The question addressed here is at which share of Si replaced by Ge the Debye temperature of Si (diamond) reaches 369.90 K, within 8.00 K, and calculations with GPAW 26.7.0 at the PBEsol level are used to answer it. Calculations are available only at 0, 12.5, 62.5, 87.5 and 100 %, so the answer has to be drawn from these settings.

Starting at 0 %, one obtains 623.14 K. A value that is too high at the very end of the range leaves only the settings on one side to be tried, and the search accordingly moved to 12.5 %, where the result was 563.61 K.

On a linear estimate the target lies at about 53 %, and at 62.5 %, the nearest setting available, one obtains 420.27 K. A straight line through the last two runs reaches the target at about 80 %, and the nearest available setting, 87.5 %, gives 367.91 K. Since this meets the target of 369.90 K within the tolerance, the search ended here, having required four runs in all.